Matching a target Young's modulus within crystals that contain vanadium

The search covers 11 crystals that contain vanadium for a Young's modulus of 323.33 GPa, within 10.00 GPa. Each candidate is run separately with PET-OMat-S in UPET 0.3.1.

Earlier calculations give the volume per atom of each candidate:

```
candidate  structure  volume per atom (Å³)
VFe7B4          Cmm2                   9.1
Li2VSe2         Fmm2                  20.6
Hf2VCN2         P3m1                  11.0
NbV3Si4         Pmmm                  13.8
Ti2VSiC4        P3m1                  12.1
HfV7N8          P2/m                   9.2
NbVO4           Imm2                  19.0
Ta6V7           R-3m                  15.8
HfV          WC type                  18.3
VSbC2         P6_3mc                  14.3
Zr3VN           Cmcm                  17.1
```

Among crystals that contain vanadium, those whose volume per atom is larger have mostly shown a lower Young's modulus in earlier results. The search uses this as a guide. The first candidate, HfV, gives 23.11 GPa. To go up, the next choice is VFe7B4, whose volume per atom of 9.1 Å³ is smaller. It gives 320.99 GPa. With this result the search has found its crystal, after two runs.